We calculate the mean nearest-neighbour distance of TiC (rock salt) with PET-OMAD-S in UPET at several values of the share of Ti replaced by Hf, and stop when it reaches 2.267 Å within 0.008 Å. We restrict the search to 0, 25, 50, 75 and 100 %, since the setup allows runs at these settings only.

Our first run uses 100 % and returns 2.305 Å.

At the outermost setting the first run gives a value that is too high. The remaining candidates all lie on one side, and the next run, with 50 %, gives 2.231 Å.

A straight line through the last two runs reaches the target at about 74 %. The nearest available setting is 75 %, and it gives 2.273 Å.

The result matches 2.267 Å within the tolerance, and the search stops after three runs.